# Search among films with (11-20) faces that contain sulfur for a target electron affinity

The task is to find which of 14 films with (11-20) faces that contain sulfur has an electron affinity of 4.09 eV, within 0.04 eV. The electron affinity is calculated for one candidate at a time with PBE in SIESTA. Values of band gap for each candidate, from earlier calculations, are listed below.

```
candidate          crystal structure    film  band gap (eV)
BaAg2S2(11-20)                 P-3m1   6.6 Å            1.3
MgZn4S5(11-20)                   R3m   7.8 Å            2.9
MgZnHgS3(11-20)                 P3m1   6.0 Å            2.1
CdS(11-20)                  wurtzite   4.1 Å            2.6
Hg5Te2Se2S(11-20)                R3m   6.8 Å            1.1
CdHg2Te2S(11-20)                P3m1   6.8 Å            1.3
ZnCdSeS(11-20)                  P3m1   6.1 Å            2.2
In2CS(11-20)                     R3m   7.7 Å            0.6
CdZnS2(11-20)                    R3m  11.8 Å            2.0
InCuSeS(11-20)                   R3m   4.0 Å            1.5
MgZn2CdS4(11-20)                P3m1   4.0 Å            3.2
Cd5Se2S3(11-20)                  R3m   8.5 Å            1.7
MgHg4S5(11-20)                   R3m   8.4 Å            1.3
Ge4SnTe4S(11-20)                 R3m   8.4 Å            0.8
```

Among films with (11-20) faces that contain sulfur, a larger band gap has mostly been found together with a smaller electron affinity in earlier results. This trend is used to select candidates.

The search starts with MgZn2CdS4(11-20), which gives 3.15 eV.

The result falls short of the target. The next candidate has a smaller band gap: Cd5Se2S3(11-20) (1.7 eV), which gives 4.09 eV.

With this result the target of 4.09 eV is met. This is the crystal sought.